The aim is to establish, by PBEsol calculations in VASP, the share of Zr replaced by Hf at which the volume per atom of ZrN (rock salt) equals 11.553 Å³ to within 0.020 Å³. Only the settings 0, 25, 50, 75 and 100 % are available for calculation.

Starting at 100 %, the value obtained is 11.319 Å³. The initial run was made at a limit of the range, and its value is below the target. With only one side left to explore, the next run is 50 %. The result is 11.564 Å³. This meets the target of 11.553 Å³ within tolerance. The search is complete after two runs. Interpolation between the runs suggests that 11.553 Å³ exactly corresponds to about 52.2 %.